### Which thickness of a hydrogen-capped film with (001) faces gives Si (diamond) the required ionisation energy

The task is to find the thickness of a hydrogen-capped film with (001) faces at which the ionisation energy of Si (diamond) reaches 4.953 eV, within 0.040 eV. PBEsol calculations in VASP provide the answer. We can run calculations only at 4.1, 8.2, 12.2 and 16.3 Å.

We start at 4.1 Å and obtain 5.578 eV. The search opens at the extreme end of the range, and the result there is too high. That leaves settings on one side only. We run 12.2 Å next and obtain 4.941 eV. This is close enough to 4.953 eV to meet the tolerance, so no further runs follow.